## Finding the thickness of a film with (11-20) faces that gives ZnSiCS (R3m) a set mean nearest-neighbour distance

We want the thickness of a film with (11-20) faces at which the mean nearest-neighbour distance of ZnSiCS (R3m) reaches 1.955 Å, within 0.002 Å. PET-OMat-S calculations in UPET answer this. We restrict the search to the settings we can compute, which are 4.9, 6.6, 8.2 and 9.9 Å.

At 6.6 Å the calculation gives 1.961 Å.
The result lies too high. A single run cannot show the trend. We test 8.2 Å and get 1.984 Å.
The value moves away from the target. We go the other way, to 4.9 Å. The result is 1.955 Å.
The result is within the tolerance, so no further run is needed.

Read the table from top to bottom to follow the runs as they happened.

| thickness (Å) | mean nearest-neighbour distance (Å) |
|---|---|
| 6.6 | 1.961 |
| 8.2 | 1.984 |
| 4.9 | 1.955 |